This section looks for an effective electron mass of 0.926 mₑ, within 0.010 mₑ, among 8 crystals that contain palladium. We compute the effective electron mass of each candidate separately, with r2SCAN in the unnamed plane-wave code.

The following table lists the band gap of the candidates. All values come from earlier calculations.

| candidate | band gap (eV) |
|---|---|
| Zr4PdPt3Ge4 (P-43m) | 1.1 |
| Sc2PdPtSb2 (P-4m2) | 0.3 |
| Rb4Ni3Pd3S8 (C2) | 1.1 |
| K2PdCl4 (P4/mmm) | 1.7 |
| Ti2AlPd2P (R3m) | 0.7 |
| Sc4PdPt3Sb4 (P-43m) | 0.5 |
| ThPdSn (half-Heusler) | 0.4 |
| BaPdO3 (P6_3/mmc) | 1.8 |

The choice follows a trend seen in earlier results for crystals that contain palladium. Those with a larger band gap mostly have a larger effective electron mass.

The search begins with Sc2PdPtSb2, which gives an effective electron mass of 0.827 mₑ.

This is too low. So a crystal with a larger band gap is next: ThPdSn, with a band gap of 0.4 eV. It gives 0.271 mₑ.

The result for ThPdSn moved away from the target. This goes against the rule of thumb. So the band gap is not all that counts. The search goes on. Since the result is too low, Zr4PdPt3Ge4 comes next. Its band gap of 1.1 eV is larger. The calculation gives 0.923 mₑ.

The crystal matches the target within the tolerance. The search ends.